The runs below search for the thickness of a film with (11-20) faces that gives MgZnO2 (R3m) a mean nearest-neighbour distance of 1.9203 Å, allowing 0.0010 Å either way. They were done with rigid-ion Morse in LAMMPS 22 Jul 2025. The settings covered by the runs are 4.9, 6.5, 8.2 and 9.8 Å. No other settings can be checked with this data.

Starting at 9.8 Å, the calculation gives 1.9361 Å.

The first run used a setting at one end of the available range, and its value came out too high. Only settings on one side of it remain, so the next run uses 6.5 Å. It gives 1.9199 Å. At 6.5 Å, the value of 1.9199 Å is close enough to 1.9203 Å, and the search stops there after two runs.